### Which of the germanium-doped crystals has the wanted substitution energy?

Here it is shown how one of 15 germanium-doped crystals can be found with a substitution energy within 0.2 eV of 4.3 eV. Each calculation is made with PET-OMat-S in UPET and covers a single candidate. Before the search is started, the known values of distance to the site's neighbours for the candidates are listed, taken from earlier calculations.

\begin{tabular}{lrrr}
\hline
candidate & crystal structure & defect & mean distance to neighbours (Å) \\
\hline
GaIn2Te3 & P-3m1 & Ge-doped, cell of 24 atoms & 3.03 \\
Co & hcp & Ge-doped, cell of 36 atoms & 2.52 \\
Ta2O5 & C2/c & Ge-doped, cell of 28 atoms & 1.95 \\
Al2GaN3 & P6\_3mc & Ge-doped, cell of 48 atoms & 1.91 \\
Si5PbC6 & Cm & Ge-doped, cell of 24 atoms & 2.03 \\
Si3N4 & P6\_3/m & Ge-doped, cell of 28 atoms & 1.84 \\
MgZnAl4S8 & F-43m & Ge-doped, cell of 28 atoms & 2.53 \\
TiO2 & Fd-3m & Ge-doped, cell of 24 atoms & 1.75 \\
RbMgBO3 & P6\_3/mmc & Ge-doped, cell of 36 atoms & 1.81 \\
In2SbAs & R3m & Ge-doped, cell of 28 atoms & 2.64 \\
TiV3Al2C2 & P3m1 & Ge-doped, cell of 32 atoms & 2.83 \\
V3Sb3N8 & R3 & Ge-doped, cell of 28 atoms & 2.39 \\
ScGa2InO6 & P-3m1 & Ge-doped, cell of 30 atoms & 1.89 \\
AlInP2 & R3m & Ge-doped, cell of 28 atoms & 2.37 \\
MgSiO3 & C2/c & Ge-doped, cell of 60 atoms & 1.78 \\
\hline
\end{tabular}

In earlier results for germanium-doped crystals, crystals with a larger distance to the site's neighbours mostly showed a lower substitution energy. Candidates are therefore picked with this trend in mind.

The calculation is first made for Ge-doped GaIn2Te3, giving 0.2 eV.

The value is too low. The next candidate is therefore Ge-doped Si5PbC6, whose distance to the site's neighbours of 2.03 Å is smaller, and 1.0 eV is found for it.

The result lies below the target. For this reason Ge-doped TiO2 is taken next, as its distance to the site's neighbours is smaller (1.75 Å). A value of 4.2 eV is obtained.

The crystal that was sought has thus been found.